The search concerned 13 crystals of space group Cm. A formation energy of -0.888 eV/atom, with a tolerance of 0.030 eV/atom, was to be found, and the candidates were calculated one at a time at the r2SCAN+D3(BJ) level with GPAW. The table below gives the volume per atom of each candidate, as obtained in earlier calculations.

| candidate | volume per atom (Å³) |
|---|---|
| ZrMoS4 | 19.651 |
| W2Mo2Se3S5 | 18.836 |
| Ga2In2SeS3 | 24.661 |
| Sb4Te5Se | 31.601 |
| Be2Br3Cl | 25.375 |
| HfWSe4 | 22.343 |
| WMo3Se2S6 | 18.517 |
| GeSnBi4Se8 | 27.980 |
| Ga5InTe6 | 31.183 |
| HfMoS4 | 19.577 |
| In5BiSe9 | 26.159 |
| Ga4TeSe3 | 26.044 |
| Ga2In2Se3S | 26.070 |

For crystals of space group Cm, it was found earlier that the formation energy is mostly higher where the volume per atom is larger. This trend is used in selecting candidates.

For Sb4Te5Se, calculated first, the result was -0.144 eV/atom.

A result above the target was obtained, so HfWSe4 was selected, having a smaller volume per atom of 22.343 Å³. The calculation gave -0.886 eV/atom.

This crystal is therefore the one that was sought, and the search is ended.